## Search for a given effective electron mass among crystals of space group P4/mmm

Which of 12 crystals of space group P4/mmm has an effective electron mass of 0.313 mₑ, within a tolerance of 0.020 mₑ? To answer this, the effective electron mass is computed for each candidate in turn with PBE in VASP 6.6.1.

The band gaps of the candidates are known from previous calculations and are given below.

| candidate | band gap (eV) |
|---|---|
| CsSnI2Cl | 0.5 |
| KLaZr2O6 | 3.0 |
| Rb2LiBiCl6 | 1.5 |
| BaSn3Pb2O9 | 0.8 |
| CsKF2 | 5.0 |
| Sr2MnHgO4 | 0.6 |
| Ba2CaSn3O9 | 0.6 |
| CsSnBr2Cl | 0.7 |
| La2LuAlO6 | 2.2 |
| NaZr2BiO6 | 1.8 |
| Ag2ClF | 0.3 |
| LiTi2AlO6 | 0.7 |

In crystals of space group P4/mmm, a larger band gap has usually been associated with a larger effective electron mass. This observation, limited to crystals of space group P4/mmm, guides the order in which candidates are examined.

The first calculation concerns La2LuAlO6 and yields an effective electron mass of 0.704 mₑ. This result is too high, so a crystal with a smaller band gap is taken next: Ag2ClF, whose band gap is 0.3 eV. It gives 0.327 mₑ. This crystal is therefore the one sought, and the search concludes.